# A crystal with a given formation energy among crystals that contain nickel

Which of 15 crystals that contain nickel has a formation energy of -1.81 eV/atom, within 0.09 eV/atom? The formation energy is calculated with PBE+U in VASP, one candidate at a time.

Known values of the mean atomic mass for the candidates are listed here.

```
candidate,mean atomic mass (u)
Eu2YGa6Ni9 (P6/mmm),74
Li4Ti5Ni3O16 (Cm),25
K4Fe2NiO6 (C2/m),33
Rb4NiSi2O7 (P-1),41
Ba2NiB6O12 (R-3),28
VNi2BiO6 (Cmcm),47
Eu2NiHg10 (I4/mmm),182
GdNi4B (P6/mmm),67
Mn4TlNi3O12 (Im-3),40
NiHg3O4 (P6_3mc),91
Rb2Ni3CuF12 (R-3m),35
Na3CdNi2F9 (P4/mmm),31
Li4CrNi3O8 (R-3m),24
Rb4MnNi2O6 (C2/m),47
Ca2NiIrO6 (P2_1/c),43
```

Earlier results for crystals that contain nickel show that those with a higher mean atomic mass mostly have a higher formation energy. This guides the choice of the next candidate.

1. For the first candidate, Eu2YGa6Ni9, the result is -0.45 eV/atom.
2. This is too high, so the next candidate has a lower mean atomic mass: Li4CrNi3O8, at 24 u. It gives -1.75 eV/atom.

Its value matches the target of -1.81 eV/atom within the tolerance, so this is the crystal we were looking for.